**Looking for the right elastic constant C33 among crystals of space group P3m1 that contain silver**

Here we have 11 crystals of space group P3m1 that contain silver, and we want the one whose elastic constant C33 is 266.10 GPa, within 2.00 GPa. We'll compute elastic constant C33 candidate by candidate with EAM in LAMMPS 22 Jul 2025. Let's start from what we have: the mean nearest-neighbour distance of every candidate, known from earlier calculations.

| candidate | mean nearest-neighbour distance (Å) |
|---|---|
| Ti2CuAg | 2.7728 |
| Co3NiCu8Ag4 | 2.5691 |
| Co5Ni4Ag | 2.5001 |
| Co3CuAg2 | 2.5843 |
| TiCuAg2 | 2.7657 |
| CuAgPt | 2.6551 |
| Cu3AgPt2 | 2.5944 |
| CoCu2Ag | 2.5708 |
| Al2Cu3Ag | 2.6645 |
| CoCu5Ag2 | 2.5806 |
| Co5Ag6Au | 2.6358 |

In crystals of space group P3m1 that contain silver, the trend from earlier results is that the elastic constant C33 is mostly lower where the mean nearest-neighbour distance is larger. We'll let that guide the choice. We begin with Ti2CuAg and get an elastic constant C33 of 181.47 GPa. This is too low. A crystal with a smaller mean nearest-neighbour distance is next. This is Co5Ni4Ag, with a mean nearest-neighbour distance of 2.5001 Å. It gives 267.13 GPa. That matches the target of 266.10 GPa within the tolerance, so this crystal is the one we wanted.